The target was a volume per atom of 36.4 Å³ for K2PtBr4 (P4/mmm), with a tolerance of 0.1 Å³, and the setting to find was the biaxial strain in the (001) plane. All runs used PBE in VASP 6.6.1. The calculations could only be run at 0, +0.8, +1.6 and +2.4 %.

The starting point was 0 %, and the run there gave 36.0 Å³. The result so far was too low, and stretching a crystal usually gives it more volume. That pointed to +0.8 % as the next setting, which gave 36.4 Å³. Since that was close enough to 36.4 Å³, no further runs were needed.